### Search among crystals that contain gallium for a given volume per atom

This entry seeks a crystal with a volume per atom of 31.254 Å³, within 0.800 Å³, among 12 crystals that contain gallium. Each candidate is calculated in turn with AM05, using Quantum ESPRESSO 7.5.

The candidates and their known mean atomic masses are listed here.

| candidate | mean atomic mass (u) |
|---|---|
| GaInSb2 (P-4m2) | 107.02 |
| AlGaIn2S6 (P-6m2) | 51.87 |
| GaAlSb2 (P-4m2) | 85.06 |
| AlGaInSb3 (P3m1) | 96.13 |
| GaP (wurtzite) | 50.35 |
| GaB2P3 (Imm2) | 30.71 |
| AlGaIn2Sb3As (Amm2) | 95.82 |
| AlGaIn2AsP3 (Amm2) | 61.77 |
| GaAlN2 (P3m1) | 31.18 |
| GaN (rock salt) | 41.87 |
| GaInBP3 (P3m1) | 48.05 |
| Sc2GaN3 (P-3m1) | 33.61 |

For crystals that contain gallium, earlier calculations indicate that the volume per atom is mostly larger where the mean atomic mass is higher. The selection of candidates follows this trend. The first calculation, for AlGaIn2AsP3, yields 23.422 Å³. The value lies below the target, so GaAlSb2, whose mean atomic mass of 85.06 u is higher, is calculated next, giving 28.958 Å³. The straight line through the two most recent results meets the target at a mean atomic mass of about 94.72 u. Nearest of the rest is AlGaIn2Sb3As, at 95.82 u, with a result of 30.148 Å³. A straight line through the last two results puts the target at a mean atomic mass of about 105.82 u. Of the candidates left, GaInSb2 comes nearest (107.02 u), and it gives 31.688 Å³. As the value meets the target of 31.254 Å³ within the tolerance, the search ends with this crystal.